This section searches 13 crystals that contain manganese for a longitudinal speed of sound of 5.13 km/s ± 0.07 km/s. Calculations use PET-OMat-S in UPET 0.3.1, one candidate at a time. The mean nearest-neighbour distance of each candidate is known from earlier calculations:

```
candidate    structure  mean nearest-neighbour distance (Å)
MnCo2Ni           Pmm2                                 2.46
MnGa4FeO8        F-43m                                 2.03
MnFe2Ge        Heusler                                 2.46
Mn7FeNi8          Fmmm                                 2.50
MgMnC2O6           R-3                                 1.47
NaLiMgMn3O8        R3m                                 1.95
Mn2Ni9Pt        P4/mmm                                 2.52
Mn4Fe5Pt        P4/mmm                                 2.46
MnFeNiPd          Pmm2                                 2.57
Mn5Ga3        P6_3/mcm                                 2.50
MnNi4Pd2Pt        P4mm                                 2.56
MnCo7             Cmm2                                 2.46
MnAlRu6         P4/mmm                                 2.64
```

In earlier results for crystals that contain manganese, mean nearest-neighbour distance and longitudinal speed of sound mostly move in opposite directions: a larger mean nearest-neighbour distance means a lower longitudinal speed of sound. This informs which candidate is tried.

For MnGa4FeO8, the first candidate, the calculation gives 6.53 km/s. The value is too high. MnFeNiPd, whose mean nearest-neighbour distance is larger at 2.57 Å, is calculated next and gives 5.09 km/s. The result matches 5.13 km/s, so this crystal is the one sought. The search ends after two runs.